At which biaxial strain in the (001) plane does the maximum zone-centre phonon frequency without LO shift of GaInAsP (Pmm2) come to 311.14 cm⁻¹, within 0.50 cm⁻¹? We answer this with PET-OMat-S calculations in UPET. Runs are available at -1, -0.5, 0, +0.5 and +1 % and at no other setting.

We start at 0 % and obtain 305.90 cm⁻¹. This is too low, and one run does not show which way to go, so we try -0.5 % next. It gives 308.71 cm⁻¹.

The linear estimate from the last two runs points to about -0.93 %, so we run at -1 %, the closest available setting. It yields 311.25 cm⁻¹. This falls inside the tolerance, and no further run is needed.